We ask at which biaxial strain in the (11-20) plane the volume per atom of Li8HfO6 (R-3) reaches 8.45 Å³, within 0.03 Å³, and answer this with PBEsol calculations in VASP. Runs are available at -2.4, -1.2, 0, +1.2 and +2.4 % and at no other settings.

Our first calculation was done at 0 %. It yields 8.74 Å³. The value so far is too high. Since stretching a crystal usually gives it more volume, the next run moved to -1.2 %, which gave 8.60 Å³. A straight line through the last two runs reaches the target at about -2.5 %. The nearest available setting is -2.4 %, which gives 8.47 Å³. That result lies within the tolerance, and no further runs were needed. The search took three runs in total.